**Screening of crystals of space group F-43m for a specified density**

To find which of 11 crystals of space group F-43m reaches a density of 15.3 g/cm³ to within 0.3 g/cm³, candidates were calculated in turn using PBEsol as implemented in GPAW 26.7.0.

The following table lists the candidates with their previously known mean atomic masses.

```
candidate	mean atomic mass (u)
InNiCuSn	88.94
Al2AsP	39.96
CaZrSnPbO6	55.32
Ag2HgGe	122.24
TaNbCr4	80.31
CaTiSnPbO6	50.98
AgAu2Pt	174.22
ZrZnNi4	65.23
TaRuWMo	140.45
ZrCo4Mo	70.48
CaHfSnPbO6	64.05
```

The choice was guided by earlier results for crystals of space group F-43m, in which a higher mean atomic mass usually accompanied a higher density.

1. The search begins with ZrCo4Mo, which gives 9.4 g/cm³.
2. This is too low, so a crystal with a higher mean atomic mass is taken next: TaRuWMo, with a mean atomic mass of 140.45 u. It gives 15.1 g/cm³.

Its result meets the target of 15.3 g/cm³ within the tolerance, which identifies it as the crystal sought.